Selection of a crystal from crystals that contain yttrium for a set volume per atom

Among 12 crystals that contain yttrium, a crystal with a volume per atom of 10.177 Å³, to within 0.600 Å³, was sought. Candidates were calculated one after another with PBE, using the unnamed plane-wave code. The candidates are listed below together with their mean atomic mass, which was known in advance.

| candidate | structure | mean atomic mass (u) |
|---|---|---|
| YMgBiSb | P4/nmm | 111 |
| YPt2SnP | P4/nmm | 126 |
| Y3Mg4Sc | Im-3m | 51 |
| YAl2InN4 | Cmmm | 39 |
| YGaN2 | P-4m2 | 47 |
| LuYSc2O6 | P4/mmm | 45 |
| YAlIn2N4 | I4/mmm | 50 |
| YIn3 | Cu3Au type | 108 |
| YAl4GaN6 | C2 | 29 |
| La2YSc3O9 | P4/mmm | 43 |
| Y3Au3SeS5 | R3 | 91 |
| YTaO4 | P2_1 | 56 |

The choice of candidates was guided by earlier results for crystals that contain yttrium, in which the volume per atom was mostly larger where the mean atomic mass was higher.

YTaO4 was calculated first, and its volume per atom was found to be 12.155 Å³.

As the value exceeded the target, the next candidate was YGaN2, whose mean atomic mass was lower at 47 u. The result was 14.950 Å³.

The value for YGaN2 departed from the target rather than approaching it, indicating that factors other than the mean atomic mass were involved. Being too high, the result led to the choice of YAl4GaN6, a crystal with a lower mean atomic mass of 29 u, which yielded 9.814 Å³.

This result identified the crystal that had been sought, after three runs.